# Band gap of crystals that contain zinc: locating a target value

Which of the 9 crystals that contain zinc has a band gap of 0.612 eV, within 0.060 eV, is found by calculating candidates in turn with PBE+D4 in CP2K. The structures used here are those relaxed with PBEsol.

Known in advance for every candidate: the mean atomic mass.

| candidate | structure | mean atomic mass (u) |
|---|---|---|
| Zn5SeS4 | R3m | 53 |
| Zn2HgTe3 | P3m1 | 119 |
| Ba2ZnSb2 | Ibam | 117 |
| Lu6ZnInC2 | P4/mmm | 125 |
| Zn3HgTe4 | Amm2 | 113 |
| ZnCdTe2 | R3m | 108 |
| Zn4TeSe2S | Pm | 72 |
| ZnS | P6_3mc | 49 |
| CdZnS2 | P3m1 | 60 |

Within crystals that contain zinc, earlier results show that candidates with a higher mean atomic mass mostly have a smaller band gap. The next candidate is chosen accordingly. The first candidate is Zn5SeS4. Its band gap comes out at 1.633 eV. Too high. Next is a crystal with a higher mean atomic mass, namely ZnCdTe2 (108 u), which gives 0.773 eV. To lower the result, Zn3HgTe4 is taken next, with a higher mean atomic mass of 113 u. It gives 0.574 eV. The tolerance is met, and the search ends with this crystal.